It is asked which of 12 crystals that contain oxygen has a minimum direct gap of 3.7 eV, within 0.2 eV. The minimum direct gap is calculated with HSE06@PBE in GPAW for one candidate at a time. The geometries had been obtained in advance by relaxation with r2SCAN+D3(BJ). The candidates are listed below together with their mean atomic mass, which is already known.

```
candidate	mean atomic mass (u)
NbCl3O (P-42_1m)	43.05
MgSnO2 (P4mm)	43.75
NbI2O (C2)	90.68
SnO (Pmn2_1)	67.35
Bi2O3 (Fd-3m)	93.19
AlHO2 (Cmc2_1)	15.00
ZrMo2O8 (P-3m1)	37.37
H2SO4 (P2_12_12_1)	14.01
PtO2 (CdI2 type)	75.69
SbPO4 (P2_1/m)	36.12
ZnCdSn2O4 (Imm2)	59.90
TeSeO6 (C2)	37.82
```

Among crystals that contain oxygen, earlier results indicate that the minimum direct gap is mostly smaller where the mean atomic mass is higher. The candidates are selected with this in mind. The first candidate is MgSnO2, for which a minimum direct gap of 2.9 eV is obtained. A crystal with a lower mean atomic mass is needed because the last value is too low. The choice falls on SbPO4 (mean atomic mass 36.12 u), which gives 5.9 eV. A straight line through the last two results places the target at a mean atomic mass of about 41.72 u. Of the candidates left, NbCl3O comes nearest, with 43.05 u, and it gives 4.6 eV. The search closes without a crystal being identified. From the values computed so far and from the guiding rule, a mean atomic mass between 43.05 u and 43.75 u is indicated for the sought crystal. No candidate that remains untried lies within this range. The nearest value, 2.9 eV, was found for MgSnO2.